Using VASP 6.6.1 and PBEsol, a series of runs was performed on ScN (rock salt) to locate the share of Sc replaced by In at which its longitudinal speed of sound equals 6.2 km/s within 0.2 km/s. The setting may take the values 0, 25, 50, 75 and 100 % and no others.

The value obtained at 0 %, the starting point, is 10.0 km/s.

The value from the first run, taken at an end of the range, was too high. Since the search cannot go further in that direction, it proceeds to 50 %, where the value is 7.4 km/s.

The last two runs, joined by a straight line, point to approximately 73 %. At 75 %, the closest available setting, the value is 6.6 km/s.

Since the last change was in the correct direction but insufficient, 100 % is tried next and yields 6.1 km/s.

The tolerance is satisfied with this run, which concludes the search after four runs.